This memo tracks a search through 10 crystals of space group P-3m1 that contain oxygen for a lattice parameter a of 3.2960 Å, within 0.0300 Å. Each candidate is run separately with revTPSS in VASP 6.6.1. For reference, the known values of mean atomic mass are:

| candidate | mean atomic mass (u) |
|---|---|
| Bi2O3 | 93.2 |
| LaScAl2O6 | 33.4 |
| La2O3 | 65.2 |
| Mg3SO2 | 22.8 |
| LaLuAl2O6 | 46.4 |
| AlGaCu2O4 | 36.0 |
| Mg3TeO2 | 38.8 |
| As2O3 | 39.6 |
| Mg3SeO2 | 30.6 |
| LaAl2BiO6 | 49.8 |

Among crystals of space group P-3m1 that contain oxygen, those with a higher mean atomic mass mostly have a larger lattice parameter a as well, judging by earlier results. That shapes which candidate we try. Starting with LaScAl2O6, we get a lattice parameter a of 3.4684 Å. Too high. Next is Mg3SO2, whose mean atomic mass is lower at 22.8 u, and it gives 3.2321 Å. The straight line through the two most recent results hits the target at about 25.7 u in mean atomic mass. Nearest remaining is Mg3SeO2, at 30.6 u, giving 3.2961 Å. The search is done, since this crystal is the match. Total: three runs.